# Search among films with (11-20) faces for a target electron affinity

A crystal with an electron affinity of 4.00 eV, to within 0.04 eV, is to be found among 9 films with (11-20) faces. Each candidate is calculated in turn with PBE+D3(BJ) in CP2K. Relaxation of the crystal structures had been carried out with LDA in advance.

The band gap of each candidate, known from earlier calculations, is listed in the following table.

```
candidate         crystal structure    film  band gap (eV)
Cd2TeS(11-20)                  P3m1   8.6 Å            1.7
La2AlGaO6(11-20)                R-3  10.8 Å            3.4
Hg2TeSe(11-20)                 P3m1   4.4 Å            1.6
LiBSe2(11-20)                  P3m1   5.3 Å            1.0
ZnSiN2(11-20)                   R3m   6.1 Å            1.5
ZnTe(11-20)                wurtzite   6.4 Å            1.9
Al4C3(11-20)                   R-3m   6.6 Å            1.4
GaInSb2(11-20)                  R3m   4.4 Å            1.1
Hg3TeS2(11-20)                 P3m1   8.5 Å            0.7
```

The choice was guided by earlier results for films with (11-20) faces, in which the electron affinity is mostly smaller where the band gap is larger.

1. The search begins with ZnTe(11-20), which gives 3.25 eV.
2. With the result too low, Hg3TeS2(11-20) is taken next, as its band gap of 0.7 eV is smaller. It gives 4.38 eV.
3. A straight line through the last two results puts the target at a band gap of about 1.1 eV. Of the remaining candidates, GaInSb2(11-20) comes closest with 1.1 eV, and it gives 3.77 eV.
4. A straight line through the last two results puts the target at a band gap of about 0.9 eV. Of the remaining candidates, LiBSe2(11-20) comes closest (1.0 eV), and it gives 4.01 eV.

The target of 4.00 eV is matched within the tolerance by this crystal, and the search was closed after four runs.